Among 13 crystals of four elements, one with an effective electron mass of 0.422 mₑ is sought. The tolerance is 0.020 mₑ. Candidates are calculated one after another with WC in SIESTA 5.4.2. The minimum direct gap of each candidate is known from earlier calculations. The table lists these values.

```json
[
  {"candidate": "AlGaAg2S4", "structure": "I-4", "minimum direct gap (eV)": 1.5},
  {"candidate": "MgZnCdTe3", "structure": "P3m1", "minimum direct gap (eV)": 1.1},
  {"candidate": "MgZn2CdTe4", "structure": "P3m1", "minimum direct gap (eV)": 1.0},
  {"candidate": "WSiSn2O8", "structure": "R3m", "minimum direct gap (eV)": 1.9},
  {"candidate": "Al2SiGeO7", "structure": "Cm", "minimum direct gap (eV)": 3.4},
  {"candidate": "Li2Mg2CS", "structure": "P4mm", "minimum direct gap (eV)": 1.2},
  {"candidate": "NaHf2BiO6", "structure": "P4/mmm", "minimum direct gap (eV)": 2.5},
  {"candidate": "MgZnTeSe", "structure": "Pmm2", "minimum direct gap (eV)": 1.3},
  {"candidate": "Sr2ScNbO6", "structure": "Amm2", "minimum direct gap (eV)": 1.4},
  {"candidate": "Ba2ZrTiO6", "structure": "Amm2", "minimum direct gap (eV)": 2.3},
  {"candidate": "CaMgNCl", "structure": "I-4m2", "minimum direct gap (eV)": 1.4},
  {"candidate": "BaSrZr2O6", "structure": "Amm2", "minimum direct gap (eV)": 3.4},
  {"candidate": "AlGa6As3P4", "structure": "R3m", "minimum direct gap (eV)": 1.0}
]
```

Among crystals of four elements, a larger minimum direct gap mostly goes with a larger effective electron mass. The search uses this to pick candidates. The search starts with MgZnTeSe. The result is 0.130 mₑ. This is below the target. The next crystal is NaHf2BiO6, whose minimum direct gap of 2.5 eV is larger. It gives 0.418 mₑ. The target of 0.422 mₑ is reached within the tolerance. This crystal is the answer, found after two runs.